**Volume per atom of Zr2CN (R-3m) as a function of biaxial strain in the (0001) plane**

For Zr2CN (R-3m), the biaxial strain in the (0001) plane is varied until the volume per atom is within 0.03 Å³ of 12.36 Å³. All runs use PBEsol in VASP 6.6.1. Runs exist for 0, +1, +2 and +3 % only. Other settings are not covered.

The search starts at 0 %, which gives 12.30 Å³.

+2 % is chosen next. The value so far is too low, and stretching a crystal usually gives it more volume. The run with +2 % gives 12.64 Å³.

The target lies between the results at 0 % and +2 %. The next run, at +1 %, gives 12.47 Å³.

Between 0 % and +1 %, which are neighbours in the set of settings, the result crosses 12.36 Å³ without coming within the tolerance. Closest: 0 %, 12.30 Å³. Estimated position of 12.36 Å³ by linear interpolation: about +0.4 %.